At which thickness of a film with (110) faces does the mean nearest-neighbour distance of WSi2 (I4/mmm) reach 2.5312 Å, within 0.0010 Å? This was determined with PBEsol calculations in the unnamed code. Only the settings 6.8, 11.3, 15.9 and 20.4 Å were accessible in the calculations.

Starting at 20.4 Å, the calculation yields 2.5565 Å. The first run was made at one end of the available range, and its result was too high. Only settings on one side of it therefore remain, and the next run uses 11.3 Å, which gives 2.5341 Å.

A further step in the same direction, to 6.8 Å, gives 2.5311 Å. That is close enough to 2.5312 Å, and the search concludes after three runs.